# Screening crystals of space group I4/mmm for a crystal with a given minimum direct gap

The question here is which of 13 crystals of space group I4/mmm has a minimum direct gap of 4.807 eV, within 0.100 eV. The minimum direct gap is calculated with PBEsol in GPAW 26.7.0, one candidate at a time. The geometries used here come from an earlier relaxation with r2SCAN.

Below we list the mean atomic mass of all candidates, which is already known.

```
candidate      mean atomic mass (u)
Pb3Te2S                         151
CsAuI3                          142
CsAuCl3                          87
Bi2SeO2                         106
BaO2                             56
Ba2SrHf4PbO12                    74
BaC2                             54
K2Na2I2O                         56
CaC2                             21
Li3ICl2                          36
CsAuBr3                         114
BaSr2Hf4PbO12                    71
MgC2                             16
```

Since earlier results for crystals of space group I4/mmm show that a higher mean atomic mass mostly goes with a smaller minimum direct gap, this trend serves as a guide in the search.

1. The search opens with Ba2SrHf4PbO12, whose minimum direct gap is 3.717 eV.
2. The value lies below the target, so the next candidate should have a lower mean atomic mass. We choose Li3ICl2 (36 u) and obtain 4.860 eV.

This is the crystal we wanted, and the search ended after two runs.